The aim is an onset of strong absorption of 2.908 eV (tolerance 0.020 eV) for Rb2KNb3O9 (P3m1), to be reached by adjusting the pressure. All runs are carried out with VASP 6.6.1 at the PBEsol level. Only the settings 0, 3, 6 and 12 GPa can be used for runs.

The first run, at 0 GPa, gives 3.212 eV. The first run was made at an extreme of the available settings, and the value obtained was too high. Only the settings on one side therefore remain, and 6 GPa is taken next. It gives 2.922 eV. Agreement with the target within the tolerance is reached, and the search is closed, two runs having been made.